## Searching crystals of space group Imm2 for a given density of states near the Fermi level

Here the goal is a density of states near the Fermi level of 0.25 states/eV per atom, to within 0.02 states/eV per atom, among 14 crystals of space group Imm2. I did the calculations one by one with PBE in Quantum ESPRESSO. The crystal structures come from a prior PBEsol relaxation.

Here are the candidates with their known mean atomic mass:

| candidate | mean atomic mass (u) |
|---|---|
| AlIn2SbN2 | 67.7 |
| Si7C3 | 23.3 |
| HfTiNbN3 | 60.2 |
| PdPtW | 161.8 |
| NiPtW | 145.9 |
| HfTiRuN3 | 61.6 |
| ZrHfVN3 | 60.4 |
| In2WB2 | 87.0 |
| FeCoPt | 103.3 |
| SrRu2PbO6 | 59.3 |
| Cd2ReC2 | 87.0 |
| BaSrCuO3 | 56.1 |
| NbCd2C2 | 68.3 |
| NiPtRuSi6 | 58.2 |

I chose the next candidate using a trend from earlier results: for crystals of space group Imm2, a higher mean atomic mass mostly means a higher density of states near the Fermi level.

First I calculated HfTiRuN3 and got 0.38 states/eV per atom. This is too high, so a crystal with a lower mean atomic mass is next: NiPtRuSi6, with 58.2 u. It gives 0.25 states/eV per atom. This is the one, and the search ends here.